Among 12 crystals that contain yttrium, one is to be found whose effective electron mass equals 2.284 mₑ within a tolerance of 0.030 mₑ. The candidates are calculated one after another, with PBE in VASP.

The following values of the minimum direct gap are available from earlier calculations.

```
candidate         minimum direct gap (eV)
YAlGaN3 (P2_1)                       2.59
Y3GaIn2N6 (P4mm)                     0.47
LaYS3 (P3m1)                         2.25
YGaN2 (Pmc2_1)                       1.36
YIn4N5 (I4/m)                        0.63
YSc2InN4 (P2/m)                      0.81
YNbO4 (Cmmm)                         2.40
YAl4N5 (R-3m)                        1.29
YScInN3 (Pmmm)                       1.04
LaYO3 (Pnma)                         4.45
YAl4N5 (I4/m)                        2.78
YSc2AlN4 (Cm)                        1.34
```

The selection is guided by earlier results for crystals that contain yttrium, in which a larger minimum direct gap mostly accompanies a larger effective electron mass.

The first candidate chosen is YScInN3. Its effective electron mass is calculated as 0.345 mₑ. A value below the target calls for a crystal with a larger minimum direct gap. The choice falls on YAl4N5 (I4/m) (2.78 eV), which yields 0.408 mₑ. The value lies below the target. A candidate with a larger minimum direct gap is therefore needed, and LaYO3, with 4.45 eV, is calculated, giving 2.263 mₑ. Since the target of 2.284 mₑ is met within the tolerance, this crystal is taken as the answer.